At what biaxial strain in the (001) plane does the volume per atom of GaAs (zinc blende) come to 22.874 Å³, within a tolerance of 0.040 Å³? Calculations with PBE in VASP are used to find out. For this question the available runs cover -3, -2, -1 and 0 % only.

The opening run is made at 0 % and comes out at 23.733 Å³. The value so far is too high, and since stretching a crystal usually gives it more volume, the next setting to try is −1 %, which gives 23.455 Å³.

A straight line through the last two runs reaches the target at about −3.1 %. The nearest available setting is −3 %, which gives 22.888 Å³. This result lies within the tolerance, and the search ends.